The density of states near the Fermi level of SnO (P4/nmm) is to be brought to 0.107 states/eV per atom, within 0.006 states/eV per atom, by varying the share of Sn replaced by In. Each run is an r2SCAN+D3(BJ) calculation in VASP. Runs are possible only at the following settings: 0, 6.25, 12.5 and 25 %.

A first run at 25 % yields 0.153 states/eV per atom. With the first run at the edge of the range already too high, the remaining candidates all lie on one side. The next is 12.5 %, with 0.104 states/eV per atom. This matches the target of 0.107 states/eV per atom within the tolerance, so the search ends after two runs. Exactly 0.107 states/eV per atom would lie at about 13.27 %, by interpolation between runs.